Among 14 crystals of space group Pmn2_1, which one has a shear modulus of 154 GPa, within 5 GPa? PET-OMat-S calculations in UPET 0.3.1 are run for one candidate at a time. From earlier calculations, the candidates have the following values of formation energy.

\begin{tabular}{lr}
\hline
candidate & formation energy (eV/atom) \\
\hline
NiAg2Sn & 0.0429 \\
NiPtGe & -0.3018 \\
AlInAs2 & -0.3459 \\
VW2N3 & -0.6211 \\
W3MoN4 & -0.2641 \\
HfTiNi2Sn2 & -0.5785 \\
CoAgSn2 & 0.0948 \\
In6FeOs & 0.0312 \\
NiPdGe & -0.3557 \\
PdRuSi2 & -0.5839 \\
TiNiGePb & -0.2113 \\
CaMgB8 & -0.1806 \\
PtIrSiGe & -0.5619 \\
AlNiPdBi & -0.3263 \\
\hline
\end{tabular}

For crystals of space group Pmn2_1, earlier results indicate that the shear modulus is mostly lower where the formation energy is higher. The search uses this to decide which candidate to try.

NiPtGe is calculated first. It gives 25 GPa.

Too low, so the search moves to a lower formation energy. VW2N3 has −0.6211 eV/atom and gives 182 GPa.

Linear estimate: a formation energy of about −0.5642 eV/atom. Nearest remaining candidate: PtIrSiGe, with −0.5619 eV/atom. Result: 82 GPa.

A straight line through the last two points meets the target near a formation energy of −0.6045 eV/atom. Among those left, PdRuSi2 is nearest with −0.5839 eV/atom. Its result is 95 GPa.

Status: no match. Expected formation energy range: −0.6211 eV/atom to −0.5839 eV/atom, from the results so far and the search rule. Untried candidates in this range: none. Closest result: VW2N3, with 182 GPa.